This section finds the biaxial strain in the (0001) plane at which the strain normal to the plane of Pt2SnS6 (P-3m1) comes to -1.5 %, within 0.3 %, using calculations with PBE+D3(BJ) in VASP 6.6.1. Calculations are available only at -2, -1, +1 and +2 %.

The calculation at -2 %, the first in the series, gives 3.1 %. The value found up to this point is too high. A crystal that is stretched in a plane usually gets thinner across it, so the search moves to -1 %, where the result is 1.5 %.

The last two runs, joined by a straight line, point to about +0.9 %. The nearest setting on offer is +1 %. It gives -1.5 %. Since the value is now within the tolerance, no further runs are needed. The search took three runs in all.